Which of 13 crystals that contain zinc has a volume per atom of 27.599 Å³, within 0.600 Å³? To find out, we calculate the volume per atom with PBE in VASP 6.6.1, one candidate at a time. To guide the search, we can use the mean atomic mass of each candidate, which is already known and given in the table.

| candidate | mean atomic mass (u) |
|---|---|
| ZnAlCuBi2 (Pmmm) | 114.77 |
| Zn2NiPd (P4/mmm) | 73.97 |
| Na2VZnO4 (P-6m2) | 28.29 |
| Tm3Zn2Fe2 (Pnma) | 107.03 |
| ZnCdW2O8 (P2) | 56.12 |
| MgZn5O6 (Cm) | 37.27 |
| Zn5Te3Se2 (I-4m2) | 86.76 |
| Nb3ZnNi (I4mm) | 80.56 |
| CaZn2Co9 (R-3m) | 58.44 |
| Cu2ZnSnSe4 (Ama2) | 78.38 |
| ZnCd3TeSeS2 (Pm) | 84.16 |
| MnZn5Ir6C3 (Pmma) | 104.75 |
| Zn4Te2SeS (R3m) | 78.47 |

For crystals that contain zinc, earlier results show that the mean atomic mass and the volume per atom mostly rise together, so that a higher mean atomic mass goes with a larger volume per atom. We used this trend to pick the next candidate.

First we calculate Na2VZnO4, which gives 13.442 Å³. That lies below the target, so we move to Zn5Te3Se2, which has a higher mean atomic mass of 86.76 u. The calculation gives 27.087 Å³. This is the crystal we were looking for, so the search ends here after two runs.